For SiGe (Pmm2), we are looking for the biaxial strain in the (001) plane that gives a density of 3.67 g/cm³ within 0.01 g/cm³. Each run is a PBE calculation in GPAW. Only 0, +0.8, +1.6 and +2.4 % are open to us as settings for the runs.

At 0 %, the starting point, the result is 3.78 g/cm³. So far the result is too high. Since stretching a crystal usually lowers its density, we moved to +0.8 % next, and that gave 3.75 g/cm³. A straight line through the last two runs reaches the target at about +2.93 %. The nearest setting we can use is +2.4 %, which gives 3.67 g/cm³. This meets the target: +2.4 % gives 3.67 g/cm³, after three runs.